# Searching crystals that contain silicon for a target minimum direct gap

Among 9 crystals that contain silicon, one is sought whose minimum direct gap is 5.1 eV within 0.2 eV. Calculations with WC in FLEUR are run on one candidate after another. The crystal structures were relaxed beforehand with r2SCAN.

The candidates and their known mean atomic mass are as follows.

```
candidate	mean atomic mass (u)
MgCdSi2P4 (I-4)	40
Si3SnO8 (C2/m)	28
SiGe (Pmma)	50
SiGe (R-3m)	50
BeAl2SiAs4 (I-42m)	49
Si3As4 (P-43m)	55
MgSiO3 (R-3)	20
Ca2TiSiO6 (Fm-3m)	25
Si3Ge5 (Pmm2)	56
```

The choice is guided by earlier results for crystals that contain silicon. There, crystals with a higher mean atomic mass mostly had a smaller minimum direct gap.

The search opens with Si3As4, whose minimum direct gap is 0.5 eV.

That is too low, so next is a crystal with a lower mean atomic mass. This is Ca2TiSiO6, at 25 u, and it gives 2.5 eV.

The value falls short, so we pick MgSiO3, with a lower mean atomic mass of 20 u. Its result is 6.3 eV.

After three runs, nothing fits. Judging from the results and the search rule, the mean atomic mass we need should lie between 20 u and 25 u, and no candidate left to try has a value there. Nearest was MgSiO3, with 6.3 eV.